Among 11 crystals that contain lead, the goal is a volume per atom of 19.1 Å³, within 0.6 Å³. Candidates are calculated individually with PBEsol using VASP 6.6.1. The table below lists the mean atomic mass of each candidate, which is known in advance.

\begin{tabular}{lr}
\hline
candidate & mean atomic mass (u) \\
\hline
TiPbTeO2 (P4mm) & 82.93 \\
Sc2PbS4 (Pnma) & 60.76 \\
Cd5PbSe4S2 (Cm) & 95.77 \\
Hf2SnPb3O9 (P4mm) & 82.75 \\
MgPbS2 (P-4m2) & 73.91 \\
SiSnPbC (Pmm2) & 91.50 \\
CdPbS2 (Cm) & 95.93 \\
VPb2Se2ClO8 (P2\_1) & 56.19 \\
ZnSnPbS3 (I4mm) & 81.24 \\
Ba2CaNb4PbO12 (I4/mmm) & 54.28 \\
Pb2TeO5 (C2/m) & 77.75 \\
\hline
\end{tabular}

Among crystals that contain lead, the earlier results show a trend: a higher mean atomic mass mostly comes with a larger volume per atom. This tells us where to look.

I started with SiSnPbC, whose volume per atom comes out as 22.2 Å³.

This is too high. Going to a lower mean atomic mass leads to Hf2SnPb3O9, at 82.75 u, which gives 13.9 Å³.

Too low, so the next choice is TiPbTeO2, whose mean atomic mass is higher at 82.93 u. The result is 19.1 Å³.

With this result the crystal counts as a match for 19.1 Å³, and no further candidates need to be checked.